Biaxial strain in the (10-10) plane as a control on the strain normal to the plane of MnFe2 (CdI2 type)

The task was to find the biaxial strain in the (10-10) plane that brought the strain normal to the plane of MnFe2 (CdI2 type) to 1.2 %, within 0.1 %. Calculations were done with SevenNet-0 in SevenNet. Only the settings -1.5, -0.75, +0.75 and +1.5 % were accessible to the calculations.

The first run, at +1.5 %, gave −1.6 %. −0.75 % came next and gave 0.6 %. It was chosen because the value had been too low and a crystal that is stretched in a plane usually gets thinner across it. From a straight line through the last two points, the target lay at about −1.36 %. The run at −1.5 %, the nearest setting, gave 1.2 %. This met the target of 1.2 % within the tolerance after three runs in total.

The runs are listed below in the order in which they were done.

```
strain (%)  normal strain (%)
1.5                      −1.6
−0.75                     0.6
−1.5                      1.2
```